Locating a given Fermi velocity among crystals of space group Cmmm

This entry documents a search among 9 crystals of space group Cmmm for a Fermi velocity of 2.996 ×10⁵ m/s (tolerance 0.070 ×10⁵ m/s), evaluating candidates individually with LDA in SIESTA 5.4.2. All calculations start from structures previously relaxed with PBE. For every candidate, the mean atomic mass is available in advance, as shown here.

\begin{tabular}{lr}
\hline
candidate & mean atomic mass (u) \\
\hline
CoNi2Ru & 69.35 \\
FeCo & 57.39 \\
CoNi2Cu & 59.97 \\
NiPtRu2 & 113.98 \\
CuIr & 127.88 \\
Fe2NiPt & 91.37 \\
CoNiCu2 & 61.18 \\
FeCoNi2 & 58.04 \\
FeRu & 78.46 \\
\hline
\end{tabular}

In earlier results for crystals of space group Cmmm, the Fermi velocity was mostly higher when the mean atomic mass was higher. This tendency is used to select among the candidates.

The first calculation, for CoNi2Cu, yields 2.200 ×10⁵ m/s. Since the result is below target, Fe2NiPt is chosen for its higher mean atomic mass of 91.37 u. It gives 4.063 ×10⁵ m/s. A linear estimate from the last two results places the target near a mean atomic mass of 73.39 u. The closest remaining candidate is CoNi2Ru, at 69.35 u, which yields 2.523 ×10⁵ m/s. A straight line through the last two results puts the target at a mean atomic mass of about 76.11 u. Of the remaining candidates, FeRu comes nearest (78.46 u) and gives 3.415 ×10⁵ m/s. After four runs, the search is complete and has not found the wanted crystal. The interval from 69.35 u to 78.46 u is where its mean atomic mass is expected to lie, judging by the results so far and the search rule, yet no remaining candidate falls inside it. The value closest to the aim of 2.996 ×10⁵ m/s was 3.415 ×10⁵ m/s, obtained for FeRu.